Using Quantum ESPRESSO at the PBE level, we calculate the maximum atomic spin moment of 11 films that contain chromium one at a time until a value of 3.169 μB, within 0.060 μB, is found. Previously computed values of the mean nearest-neighbour distance are collected for all candidates in the following table.

| candidate | crystal structure | film | mean nearest-neighbour distance (Å) |
|---|---|---|---|
| Cr5Co2(001) | – | 10 Å, Co at the surface | 2.419 |
| Ti2CrN3(110) | I4/mmm | 8.4 Å | 2.013 |
| Cr3Se4(110) | C2/m | 10.5 Å | 2.486 |
| CrSi(11-20) | P6_3/mmc | 8.3 Å | 2.334 |
| CrSb(11-20) | NiAs type | 8.0 Å | 2.698 |
| Cr2SbAs(010) | – | 7 Å, Sb at the surface | 2.518 |
| CrCuF4(100) | Cmmm | 6.8 Å | 1.965 |
| CrTe(001) | rock salt | 14.3 Å | 2.818 |
| NbCrO4(110) | I4_1md | 4.7 Å | 1.868 |
| Mn3CrB4(001) | – | 8 Å, Cr at the surface | 1.935 |
| Cr3S4(001) | C2/m | 5.4 Å | 2.188 |

For films that contain chromium, earlier data suggest that the maximum atomic spin moment is mostly larger where the mean nearest-neighbour distance is larger, which is used to direct the search. We begin with NbCrO4(110), for which the maximum atomic spin moment is 2.275 μB. With the value too low, a larger mean nearest-neighbour distance is sought, and Cr3S4(001) (2.188 Å) is selected. It returns 2.188 μB. For Cr3S4(001), the value departed from the target rather than approaching it, which shows that the mean nearest-neighbour distance is not the sole factor. Further candidates are considered. With the value too low, a larger mean nearest-neighbour distance is sought, and CrSb(11-20) (2.698 Å) is selected. It returns 3.238 μB. With the value too high, a smaller mean nearest-neighbour distance is sought, and Cr3Se4(110) (2.486 Å) is selected. It returns 3.151 μB. As this matches the target within the tolerance, the crystal sought has been found and the search terminates.